Here we search for one setting. What biaxial strain in the (001) plane brings the mean nearest-neighbour distance of Ge (diamond) to 2.489 Å? We accept any result within 0.001 Å. The runs use MACE with MACE-MPA-0. Our choice is limited to -1.5, -0.75, 0, +0.75 and +1.5 %. Any other setting is outside what we can compute.

First try: 0 %. This gives 2.476 Å. So far the value is too low. Since stretching a crystal usually moves its atoms apart, the search moves to +0.75 %. That run gives 2.483 Å. Draw a straight line through the last two runs. It reaches the target at about +1.39 %. The nearest available setting is +1.5 %. It gives 2.490 Å. That does it. The setting +1.5 % gives 2.490 Å, which meets the target of 2.489 Å, after three runs.

Here is the full list of runs. The order is the order of calculation.

| strain (%) | mean nearest-neighbour distance (Å) |
|---|---|
| 0 | 2.476 |
| 0.75 | 2.483 |
| 1.5 | 2.490 |